Target minimum direct gap within a set of crystals that contain gallium

This report tracks a search among 9 crystals that contain gallium for a minimum direct gap of 1.22 eV within 0.10 eV, using r2SCAN+D4 in the unnamed code, one candidate per run. For each candidate, the formation energy from earlier calculations is listed below.

```
candidate,formation energy (eV/atom)
GaCuO2 (R-3m),-1.543
Al2Ga3As4P (R3m),-0.524
Ga2O3 (R-3c),-2.130
Al2GaSbAs2 (P3m1),-0.392
AlGaAsP (Cm),-0.575
Ga5SbAsP3 (R3m),-0.391
GaInCdO4 (Imma),-1.806
GaBPN (P-6m2),-0.154
LuGaO3 (R-3),-2.941
```

Earlier results for crystals that contain gallium show that those with a higher formation energy mostly have a smaller minimum direct gap. This guides the choice. Starting with Al2GaSbAs2, we obtain a minimum direct gap of 0.44 eV. Below target. The next candidate, AlGaAsP, has a lower formation energy of −0.575 eV/atom and gives 2.10 eV. Linear estimate from the last two results: formation energy about −0.478 eV/atom. Nearest remaining: Al2Ga3As4P, with −0.524 eV/atom, giving 1.45 eV. The search has ended without a match. The results so far and the search rule put the wanted formation energy between −0.524 eV/atom and −0.392 eV/atom, but no untried candidate falls in that range. The closest result came from Al2Ga3As4P, with 1.45 eV.